The search looked for a formation energy of -0.297 eV/atom, within 0.010 eV/atom, among 9 crystals that contain aluminium. Each candidate was calculated in turn in MACE 0.3.16 at the MACE-MPA-0 level.

Values of volume per atom from earlier calculations were available for all candidates and are given below.

| candidate | structure | volume per atom (Å³) |
|---|---|---|
| GdAl3Au | I4mm | 19.8 |
| Al2BSb2As | Cm | 23.5 |
| Ce2AlBiO6 | P4/mmm | 14.0 |
| Hf3Al5 | Pmmm | 17.9 |
| AlGa2InSbAs3 | Cm | 26.5 |
| AlNi | P2_13 | 12.3 |
| LaAl2 | cubic Laves | 22.4 |
| AlGaInN3 | P3m1 | 12.6 |
| Al2In2SbAs2P | Pmm2 | 26.9 |

Earlier results for crystals that contain aluminium showed that those with a larger volume per atom mostly had a higher formation energy, and this guided the choice of candidates.

The search began with LaAl2, which gave -0.503 eV/atom. A candidate with a larger volume per atom was needed because the result was too low. AlGa2InSbAs3, with 26.5 Å³, gave -0.288 eV/atom. The crystal therefore met the requirement, and the search stopped here.